# Adjusting biaxial strain in the (110) plane to set the volume per atom of TiN (rock salt)

Objective: find the biaxial strain in the (110) plane at which the volume per atom of TiN (rock salt) reaches 9.277 Å³ within 0.020 Å³. Each run is a GFN1-xTB calculation in tblite 0.8.0. Runs are available only at the following settings: -1.5, -0.75, 0, +0.75 and +1.5 %.

The first run is made at 0 % and gives 9.187 Å³. As stretching a crystal usually gives it more volume, a value that is too low indicates on which side to continue. The next run uses +1.5 % and yields 9.344 Å³.

The last two results, joined by a straight line, put the target near +0.86 %. The run is made at +0.75 %, the closest available setting, and gives 9.264 Å³. This is within the tolerance, and the search ends.